### Setting the biaxial strain in the (11-20) plane to reach a target density in VGa3O7 (R3m)

Using PBEsol in the unnamed plane-wave code, we searched for the biaxial strain in the (11-20) plane at which VGa3O7 (R3m) has a density of 4.63 g/cm³, within 0.01 g/cm³. Only -1, 0, +1 and +2 % are available as settings for the runs.

The run at 0 % gives 4.71 g/cm³. It is known that stretching a crystal usually lowers its density. The result so far was too high, so the next setting was +1 %. This gave 4.67 g/cm³.

The linear estimate is +2.0 %. The nearest setting we can use is +2 %. It gives 4.62 g/cm³. This is within the tolerance, and the search ends.